# Finding the strain along [111] under uniaxial stress that gives AlFeNiRu (F-43m) a chosen volume per atom

This section looks for the strain along [111] under uniaxial stress at which the volume per atom of AlFeNiRu (F-43m) comes to 12.90 Å³ (to within 0.01 Å³). The calculations use MACE-MPA-0 in MACE. Runs are possible at -1.6, -0.8, 0, +0.8 and +1.6 % and at no other settings.

Starting at 0 %, we obtain 12.82 Å³. The current value is too low. It is known that stretching a crystal usually gives it more volume, so the appropriate next step is +1.6 %, for which the value is 12.92 Å³. As the target lies between the results for 0 % and +1.6 %, a run at +0.8 %, between them, comes next. It gives 12.87 Å³. Since +0.8 % and +1.6 % are adjacent settings whose results lie on opposite sides of 12.90 Å³, and neither is close enough, no setting satisfies the tolerance. The best available is +1.6 %, which gives 12.92 Å³. Linear interpolation suggests the target would lie at about +1.28 %.